### The pressure at which InAgPBr (P2/m) reaches a given mean nearest-neighbour distance

The question here is what pressure brings the mean nearest-neighbour distance of InAgPBr (P2/m) to 2.604 Å, within 0.002 Å. Runs with PBEsol in the unnamed code are used to find it. Calculations exist at 0, 1.5, 3 and 6 GPa. Settings in between were not run.

At 0 GPa, the first calculation gives 2.652 Å.

At this point the value is too high. The search continues on the side given by the fact that pressure usually brings the atoms closer together, which leads to 1.5 GPa and a result of 2.640 Å.

The last two runs define a straight line that meets the target at about 6.0 GPa. The nearest setting available is 6 GPa, where the calculation gives 2.605 Å.

This meets the target of 2.604 Å within the tolerance. The search took three runs in total.

The runs described above are summarised in the table below, in the order in which they were performed.

| pressure (GPa) | mean nearest-neighbour distance (Å) |
|---|---|
| 0 | 2.652 |
| 1.5 | 2.640 |
| 6 | 2.605 |